Among 10 crystals of space group P-31m, a crystal is sought whose density equals 6.830 g/cm³ to within 0.100 g/cm³. Candidates are calculated one after the other with MACE-MPA-0 in MACE.

The known mean atomic masses of the candidates are listed in the table below.

```
candidate,mean atomic mass (u)
SrTa2O6,60.6
Nb6CN2,66.4
MnAs2O6,33.4
TiCr2Mo3N6,43.6
BaCaSb4O12,47.6
LiAlPb2O6,54.4
Ta2N,125.3
LiInPb2O6,63.2
LiGaPb2O6,58.7
V2N,38.6
```

Within crystals of space group P-31m, earlier results show a higher density mostly accompanying a higher mean atomic mass, which guides the selection.

The first crystal calculated is BaCaSb4O12, with the result 5.223 g/cm³. The result lies below the target. Moving to a higher mean atomic mass, the next candidate is SrTa2O6, at 60.6 u, and it gives 6.768 g/cm³. The result matches the target of 6.830 g/cm³, so this is the crystal that was looked for.